Our aim is a minimum direct gap of 1.72 eV for K3Sb (Fm-3m), within 0.04 eV, by choosing the pressure. We find the right setting through LDA calculations done with Quantum ESPRESSO. The settings open to us are limited to 0, 1, 2, 3 and 4 GPa, so only these can be considered.

We begin at 0 GPa, which gives 0.98 eV. Since the first run sat at an extreme setting and gave too low a value, only one direction is left to search. The next run used 2 GPa. It gave 1.42 eV. If we draw a straight line through the last two results, it meets the target near 3.4 GPa. We therefore run at 3 GPa, the closest available setting, and obtain 1.61 eV. Fitting a straight line to the last two points, we expect the target at roughly 3.6 GPa. The closest available choice, 4 GPa, yields 1.79 eV. The search ends without a matching setting. The settings 3 GPa and 4 GPa are neighbours, and the target of 1.72 eV lies between their results, but neither result falls within the tolerance. The closer of the two is 4 GPa, with 1.79 eV. A straight line between the two results would reach the target at about 3.6 GPa.